Which biaxial strain in the (0001) plane brings Ni3Pb2S2 (R-3m) to the wanted mean nearest-neighbour distance?

We calculate the mean nearest-neighbour distance of Ni3Pb2S2 (R-3m) with PBE in GPAW at several values of the biaxial strain in the (0001) plane, and stop when it reaches 2.3662 Å within 0.0005 Å. At present the workflow accepts just the settings -1.5, 0, +1.5 and +3 %.

The first result is 2.3688 Å, at 0 %.

The current value is too high, and stretching a crystal usually moves its atoms apart. The next run therefore uses -1.5 % and returns 2.3664 Å. This is within the tolerance, so the search ends.